# Finding the biaxial strain in the (0001) plane that gives ZnCuSe2 (R3m) a chosen strain normal to the plane

Our task is to find the biaxial strain in the (0001) plane for which the strain normal to the plane of ZnCuSe2 (R3m) comes to −1.783 %, allowing a deviation of 0.200 %. The calculations are done with r2SCAN in GPAW 26.7.0. The calculations can only be run at the following settings: -2, -1, +1 and +2 %.

At −1 %, the starting point, the calculation yields 0.872 %. The result so far is too high. Since a crystal that is stretched in a plane usually gets thinner across it, the next setting should lie on the side that corrects this, so we ran +1 %, which gave −0.849 %. A straight line through the last two runs reaches the target at about +2.1 %. The nearest available setting is +2 %, which gives −1.654 %. This meets the target within the tolerance, and the search stops here. All together, three runs were made.